**Finding a crystal with a target minimum direct gap among crystals that contain indium**

We search among 16 crystals that contain indium for a crystal with a minimum direct gap of 1.926 eV, within 0.100 eV. We calculate the minimum direct gap for one candidate at a time with PBE in Quantum ESPRESSO.

The table below gives the formation energy of every candidate from earlier calculations.

| candidate | formation energy (eV/atom) |
|---|---|
| Al2Ga3InP6 (Pm) | -0.46 |
| ZnIn2O4 (R3m) | -1.46 |
| ScInCu2O4 (P-31m) | -1.73 |
| VInC2 (R3m) | 0.61 |
| Sc2AlInN4 (Cmmm) | -1.08 |
| Ga3In5O12 (P1) | -1.60 |
| Al2GaIn3Cu6O12 (P-31m) | -1.38 |
| Rb6AlInO6 (Cm) | -1.59 |
| Cs2InTlF6 (Fm-3m) | -2.54 |
| Ba4NbInO8 (C2/m) | -2.59 |
| Y2In3BP6 (Cm) | -0.38 |
| Ga4InP5 (Imm2) | -0.38 |
| ScInN2 (Cmmm) | -0.75 |
| LuIn3O6 (R3) | -2.03 |
| CaLaInO4 (I4mm) | -2.43 |
| Al3InAs2P2 (Fmm2) | -0.47 |

The choice of candidates follows a trend seen in earlier results for crystals that contain indium. In these, a higher formation energy usually comes with a smaller minimum direct gap.

Ga4InP5 comes first, with a calculated minimum direct gap of 1.181 eV. This is too low, so we turn to a crystal with a lower formation energy: Sc2AlInN4, with a formation energy of -1.08 eV/atom, gives 0.960 eV. Sc2AlInN4 departs from the expected trend and moves the value away from the target. Other factors than the formation energy play a role, and the search continues. Since the result is too low, the next candidate has a lower formation energy. ScInCu2O4 (-1.73 eV/atom) gives 1.253 eV. A lower formation energy should raise the result, so we calculate CaLaInO4, with -2.43 eV/atom, and find 3.608 eV. From a straight line through the two most recent results, the target corresponds to a formation energy of about -1.93 eV/atom. The closest remaining crystal is LuIn3O6 (-2.03 eV/atom), with a result of 1.923 eV. The value matches the target of 1.926 eV within the tolerance, so this crystal ends the search after five runs.